The target is a minimum direct gap of 1.80 eV for Si2Ge (P3m1), to within 0.01 eV. Runs with HSE06 in the unnamed plane-wave code at different values of the biaxial strain in the (11-20) plane are used to locate it. The geometries were taken from an earlier relaxation with PBEsol. We were able to run the calculations at -2.4, -1.6, -0.8 and 0 %, and at no other settings.

At 0 %, the starting point, the result is 1.95 eV.

With the first run at the extreme setting and its value too high, there is no room to move outward. The search proceeds with −1.6 % and obtains 1.81 eV. The search is therefore complete after two runs.